# Screening films with (0001) faces that contain oxygen for a target surface energy

Among 11 films with (0001) faces that contain oxygen, the aim is to find one whose surface energy is 0.71 J/m², within 0.05 J/m². Each candidate is calculated in turn with PET-OMat-S using UPET 0.3.1. Earlier calculations give the mean nearest-neighbour distance of each candidate, as listed below.

| candidate | crystal structure | film | mean nearest-neighbour distance (Å) |
|---|---|---|---|
| LiNbO3(0001) | R-3 | 14.2 Å | 1.95 |
| GeO2(0001) | P3_221 | 5.7 Å | 1.71 |
| TiZnO3(0001) | R-3 | 9.2 Å | 1.90 |
| MnNiO3(0001) | R-3 | 9.1 Å | 1.92 |
| Gd2O3(0001) | P-3m1 | 11.9 Å | 2.33 |
| Ce2O3(0001) | P-3m1 | 11.9 Å | 2.38 |
| MgCuO3(0001) | R-3 | 18.2 Å | 1.95 |
| VAlO3(0001) | R-3 | 4.5 Å | 1.87 |
| TiNiO3(0001) | R-3 | 18.4 Å | 1.89 |
| SiO2(0001) | P3_221 | 7.4 Å | 1.59 |
| In2O3(0001) | R-3c | 9.7 Å | 2.10 |

Among films with (0001) faces that contain oxygen, a larger mean nearest-neighbour distance has mostly gone with a lower surface energy in earlier results, and the search uses this as a guide. Starting with VAlO3(0001), the surface energy comes out at 1.38 J/m². The result is above the target. The next candidate, In2O3(0001), has a larger mean nearest-neighbour distance of 2.10 Å and gives 1.05 J/m². Joining the last two results with a straight line points to a mean nearest-neighbour distance of roughly 2.34 Å. Of those left, Gd2O3(0001), at 2.33 Å, is nearest. It gives 0.70 J/m². This is the crystal the search was looking for, found after three runs.